This part of the work searches over pressure for Si11Sn (Cm) until its volume per atom matches 21.74 Å³ to within 0.10 Å³, using PBE calculations in VASP 6.6.1. Runs are only possible at 0, 2, 4, 6 and 8 GPa.

Starting from 0 GPa, we get 23.35 Å³. Our current value is too high, and pressure lowers the volume per atom. That tells us which side to search, so the next setting was 2 GPa, giving 22.72 Å³. Drawing a straight line through the last two results puts the target near 5.1 GPa. We ran the closest available setting, 6 GPa, and got 21.69 Å³. This is close enough to the target of 21.74 Å³, and we stop after three runs.

For reference, the full set of runs follows in the order they were carried out.

| pressure (GPa) | volume per atom (Å³) |
|---|---|
| 0 | 23.35 |
| 2 | 22.72 |
| 6 | 21.69 |